**MgTi2O5 (Cmcm) and biaxial strain in the (001) plane: a step-by-step search for a wanted density**

In this example we want to find the biaxial strain in the (001) plane at which the density of MgTi2O5 (Cmcm) comes to 3.564 g/cm³, within 0.009 g/cm³. We answer this with calculations using PBE in Quantum ESPRESSO 7.5. Only -2, -1, 0, +1 and +2 % are available as settings for the runs, and any answer must be chosen from among them.

Our first calculation, at −2 %, yields 3.647 g/cm³. Since the result so far is too high and since stretching a crystal usually lowers its density, the sensible next step is −1 %. Running it gives 3.605 g/cm³. If we draw a straight line through the two most recent results, it meets the target near 0.0 %. We therefore run at 0 %, the closest available setting, and get 3.562 g/cm³. The result lies within the tolerance, which means the search is finished. Reaching 3.564 g/cm³ took three runs.